Crystals of space group R3m that contain chlorine screened by mean nearest-neighbour distance

The question was which of 12 crystals of space group R3m that contain chlorine had a mean nearest-neighbour distance of 2.3024 Å, within 0.0400 Å. It was answered by r2SCAN calculations in the unnamed plane-wave code, one candidate after another. The mean atomic mass was available for all candidates before the search and is shown in the following table.

| candidate | mean atomic mass (u) |
|---|---|
| K2BrClO6 | 29 |
| Au2BiCl | 160 |
| Cd2PCl | 73 |
| KClO3 | 25 |
| Cd2AsCl | 84 |
| CsClO3 | 43 |
| RbClO3 | 34 |
| Au2PCl | 115 |
| Cd2SbCl | 96 |
| Cu3TeS3Cl | 56 |
| Cs2WBr3Cl3 | 88 |
| Cd2BiCl | 117 |

Among crystals of space group R3m that contain chlorine, a higher mean atomic mass mostly went with a larger mean nearest-neighbour distance in earlier results, and the search made use of this.

1. The search began with Cd2BiCl, whose mean nearest-neighbour distance came out as 2.8201 Å.
2. This was too high, so a crystal with a lower mean atomic mass came next: Cd2PCl, with a mean atomic mass of 73 u. It gave 2.5373 Å.
3. A linear estimate from the last two results placed the target near a mean atomic mass of 36 u. The closest remaining candidate was RbClO3, at 34 u, which gave 1.8079 Å.
4. A straight line through the last two results put the target at a mean atomic mass of about 60 u. Of the crystals left, Cu3TeS3Cl came nearest (56 u), and it gave 2.3135 Å.

This was the crystal that had been looked for, and the search ended after four runs.